I search for the share of Ca replaced by Sr that gives CaF2 (fluorite) a Debye temperature of 425 K (tolerance 7 K), calculating with PBEsol in VASP 6.6.1. The settings available to me are 0, 25, 50, 75 and 100 %, and no others.

Run 1, at 75 %, gives 394 K. Too low, and the direction is unknown after one run. Second run at 25 %: 458 K. A straight line through the last two runs reaches the target at about 51 %. The nearest available setting is 50 %, which gives 421 K. That is inside the tolerance, and I need no further runs.

I list the runs above again in the table, in the order in which they were made.

\begin{tabular}{lr}
\hline
share replaced (\%) & elastic Debye temperature (K) \\
\hline
75 & 394 \\
25 & 458 \\
50 & 421 \\
\hline
\end{tabular}